Let's find which pressure brings the volume per atom of MgSnO2 (P4mm) to 15.6 Å³, within 0.1 Å³. The calculations use PBEsol+D3 in SIESTA. We can only run the calculation at a fixed set of settings, namely 0, 2, 4 and 6 GPa.

So first we try 0 GPa. That gives 16.3 Å³.

The current value is too high. It is known that pressure lowers the volume per atom. Following that, the next setting is 2 GPa, with a result of 15.6 Å³. Since this is within the tolerance of the target value, there is no need for another run.